Goal: find the biaxial strain in the (001) plane that gives AlNiF5 (Immm) a volume per atom of 11.48 Å³, to within 0.03 Å³. Each run is a PBEsol+U calculation in SIESTA. Calculations exist for -1.6, -0.8, 0, +0.8 and +1.6 % and for no other settings.

A first calculation at +0.8 % returns 11.64 Å³. The value so far is too high. Since stretching a crystal usually gives it more volume, the next setting is 0 %. It gives 11.47 Å³. That is close enough to 11.48 Å³. The search stops after two runs.